# Screening of crystals of four elements for a given band gap

The goal is a crystal with a band gap of 0.86 eV, within 0.10 eV. The candidates are 10 crystals of four elements. We compute them one after another with r2SCAN in VASP.

The following table gives the known mean atomic mass for all candidates.

| candidate | mean atomic mass (u) |
|---|---|
| Al3InSb2As2 (Cmm2) | 73.64 |
| AlGa2In2P5 (C2) | 55.09 |
| Al3Ga2InN6 (Cm) | 34.94 |
| AlTlAsP (R3m) | 84.31 |
| TaVBi2O8 (I-4m2) | 64.82 |
| Hf2TiCN2 (P-3m1) | 74.15 |
| Lu3InPt3Sn2 (Amm2) | 162.49 |
| AlGa3TlP5 (R3m) | 59.54 |
| Ta2AsPO10 (C2) | 44.84 |
| Sr2GaOsO6 (Fm-3m) | 53.12 |

Among crystals of four elements, those with a higher mean atomic mass mostly have a smaller band gap, according to earlier results. The search uses this trend.

1. Our first candidate, AlGa3TlP5, yields 0.98 eV.
2. Since the value is above the target, we try TaVBi2O8, with a higher mean atomic mass of 64.82 u. This gives 3.05 eV.
3. TaVBi2O8 does not follow the trend. Its result moves away from the target, so the mean atomic mass is not the sole guide. The search goes on. Since the value is above the target, we try AlTlAsP, with a higher mean atomic mass of 84.31 u. This gives 0.49 eV.
4. A straight line through the last two results puts the target at a mean atomic mass of about 81.49 u. Among the remaining candidates, Hf2TiCN2 comes nearest, at 74.15 u. It gives 0.00 eV.
5. Against the rule of thumb, Hf2TiCN2 increases the distance to the target. The mean atomic mass is thus not all that counts. Since the value is below the target, we try Al3InSb2As2, with a lower mean atomic mass of 73.64 u. This gives 0.88 eV.

This lies within the tolerance, so this crystal is the one looked for.